Goal: a minimum direct gap of 4.362 eV ± 0.100 eV among 10 crystals that contain gallium. Candidates are calculated one by one (HSE06@PBE, GPAW). Before these calculations, the structures were relaxed using PBE. Known mean atomic mass of each candidate:

```
candidate	mean atomic mass (u)
Ga3InAsP3 (Cm)	61.5
Ga2In3As2P3 (Imm2)	72.7
GaAlSb2 (R3m)	85.1
AlGa2InO6 (R3)	37.7
Ga2Tl2SeS3 (Pm)	90.4
GaP (Pa-3)	50.3
LiGaO2 (Cmmm)	27.2
Al3GaP4 (P-43m)	34.3
GaBPN (P3m1)	31.4
GaIn3P4 (Cm)	67.3
```

For crystals that contain gallium, earlier results link a higher mean atomic mass mostly to a smaller minimum direct gap. The next candidate is picked accordingly.

1. First: AlGa2InO6, giving 4.091 eV.
2. Too low. Next is Al3GaP4, whose mean atomic mass is lower (34.3 u). Result: 2.356 eV.
3. The rule of thumb fails for Al3GaP4: its result is further from the target. Mean atomic mass does not settle it, so the search continues. We are below the target, so we look for a lower mean atomic mass. The choice falls on LiGaO2, with 27.2 u, which gives 4.388 eV.

This is the crystal sought. The search took three runs.